Among 10 crystals of space group R3m, I looked for one with a mean nearest-neighbour distance of 2.005 Å (within 0.030 Å), calculating candidates one by one with PBEsol in VASP 6.6.1. For guidance, the table gives the known mean atomic mass of every candidate.

<table>
<tr><th>candidate</th><th>mean atomic mass (u)</th></tr>
<tr><td>CdSiSbP</td><td>73</td></tr>
<tr><td>GaSiP</td><td>43</td></tr>
<tr><td>AlGa2In2As5</td><td>77</td></tr>
<tr><td>Ti3Ru7W3</td><td>108</td></tr>
<tr><td>Ti4TaC2N3</td><td>44</td></tr>
<tr><td>SnPb4Te4Se</td><td>154</td></tr>
<tr><td>Zn5Se2S3</td><td>58</td></tr>
<tr><td>Ga3In4Sb7</td><td>109</td></tr>
<tr><td>Ga2In2Sb3As</td><td>101</td></tr>
<tr><td>Al8C4SO3</td><td>21</td></tr>
</table>

The choice of the next candidate is guided by earlier results for crystals of space group R3m, in which a higher mean atomic mass mostly coincided with a larger mean nearest-neighbour distance. The calculation for Ga2In2Sb3As, the first candidate, gives 2.634 Å. The value is too high. Moving to a lower mean atomic mass, the next candidate was Al8C4SO3, with 21 u, and it gave 1.938 Å. A linear estimate from the last two points places the target near a mean atomic mass of 29 u. The closest remaining candidate is GaSiP, at 43 u, which yielded 2.322 Å. After three runs, the search has not found a suitable crystal. The results and the guiding rule place the wanted mean atomic mass between 21 u and 43 u, yet no candidate left to try lies in that interval. The nearest value came from Al8C4SO3, with 1.938 Å.